# Selecting among crystals that contain sodium by band gap

This search covers 15 crystals that contain sodium. The target band gap is 2.139 eV, with a tolerance of 0.200 eV. One candidate at a time is calculated with G0W0@PBE, using VASP 6.6.1. Before these calculations, the structures were relaxed with another method. That method was PBEsol.

We know the mean atomic mass of each candidate in advance. The table shows these values.

```
candidate     structure  mean atomic mass (u)
Na4SiGeO6            Cm                    24
Na2O       antifluorite                    21
Na2SbPN4            I-4                    32
KNaH2            P4/mmm                    16
RbNaS            P4/nmm                    47
Na3As             Fm-3m                    36
Na3CaYSe4         P-43m                    57
NaTaN2             R-3m                    58
NaSrP             P-62m                    47
NaNbO3             Amm2                    33
KNa2AlF6          Fm-3m                    23
NaLi5As2           P3m1                    26
NaLiN2O6            R-3                    15
NaLiSe2        P6_3/mmc                    47
NaSbTeSe            R3m                    88
```

Within crystals that contain sodium, crystals with a higher mean atomic mass mostly show a smaller band gap. This comes from earlier results. It guides which candidate we try.

First, NaLiN2O6 is calculated. Its band gap is 6.886 eV.

The value lies above the target. So the next candidate should have a higher mean atomic mass. We take Na3CaYSe4, whose mean atomic mass is 57 u. The result is 3.939 eV.

A linear estimate suggests a mean atomic mass of about 83 u. No remaining candidate is closer to this than NaSbTeSe, at 88 u. The calculation gives 1.327 eV.

The result is too low. The search moves to a lower mean atomic mass. The next candidate is NaTaN2, at 58 u. It yields 1.992 eV.

The result lies within the tolerance. So this is the crystal sought.